At which pressure does the Fermi velocity of Al2CoNi (P4/mmm) come to 3.75 ×10⁵ m/s, within 0.01 ×10⁵ m/s? Calculations with PBE in CP2K 2026.2 answer this. The available settings are limited to 0, 1.5, 3, 4.5 and 6 GPa, and no runs are possible between or beyond them.

A first run at 0 GPa gives 3.63 ×10⁵ m/s.

The starting setting sat at the edge of what is available, and the value it produced is too low. That leaves only settings on one side. Running 1.5 GPa next gives 3.67 ×10⁵ m/s.

Drawing a straight line through the last two results gives about 4.5 GPa for the target. The closest setting that can be run is 4.5 GPa. It gives 3.72 ×10⁵ m/s.

A linear estimate from the last two runs puts the target at about 6.3 GPa. We run the nearest available setting, 6 GPa, and get 3.75 ×10⁵ m/s.

The value falls within the tolerance of the target, which completes the search in four runs.